This page records a search among 11 crystals of four elements for a mean nearest-neighbour distance of 2.107 Å (tolerance 0.030 Å). Each candidate was calculated individually with SevenNet-l3i5 as implemented in SevenNet 0.13.0. For every candidate, the mean atomic mass is known beforehand and given below.

```json
[
  {"candidate": "KNa2SbS4", "structure": "I-42m", "mean atomic mass (u)": 42},
  {"candidate": "Sc2InAs2P", "structure": "P-6m2", "mean atomic mass (u)": 64},
  {"candidate": "Mg3In2O5F2", "structure": "I4/mmm", "mean atomic mass (u)": 35},
  {"candidate": "Sr2HfPbO6", "structure": "Fm-3m", "mean atomic mass (u)": 66},
  {"candidate": "Zr2HfGeO8", "structure": "Amm2", "mean atomic mass (u)": 47},
  {"candidate": "Ba2SrSn3O9", "structure": "Cmmm", "mean atomic mass (u)": 57},
  {"candidate": "YAl6InO12", "structure": "P1", "mean atomic mass (u)": 28},
  {"candidate": "La2CoNiSe6", "structure": "R-3", "mean atomic mass (u)": 87},
  {"candidate": "Cs2PtI3Cl3", "structure": "R3m", "mean atomic mass (u)": 105},
  {"candidate": "TiNbAl5Co", "structure": "P4/mmm", "mean atomic mass (u)": 42},
  {"candidate": "La2TiRuO6", "structure": "P4/mmm", "mean atomic mass (u)": 52}
]
```

Earlier results for crystals of four elements show that those with a higher mean atomic mass mostly have a larger mean nearest-neighbour distance. This tendency guides the choice of the next candidate. The search begins with Zr2HfGeO8, which gives 1.973 Å. The next candidate is Ba2SrSn3O9, selected for its higher mean atomic mass of 57 u, since the previous value was too low. Its result is 2.246 Å. The last two results define a straight line. It reaches the target at a mean atomic mass of about 52 u. Among those left, La2TiRuO6 is closest, at 52 u, and gives 2.121 Å. The result falls within the tolerance, so this crystal is the one that was looked for, and the search ends after three runs.